Using LDA in CP2K, I looked for the pressure at which the change in volume per atom of Si2CO6 (C2) equals -4.093 % to within 0.300 %. Only the following settings could be computed: 2, 4, 6 and 8 GPa.

I began with 2 GPa, which gives -2.045 %.

At the edge of the available range, the first setting gives a value above the target. The search is thus restricted to one side. Setting 6 GPa is tried next and yields -5.666 %.

A straight line through the last two runs reaches the target at about 4.3 GPa. The nearest setting available is 4 GPa, and it gives -3.935 %.

This falls within the tolerance, and I stopped there.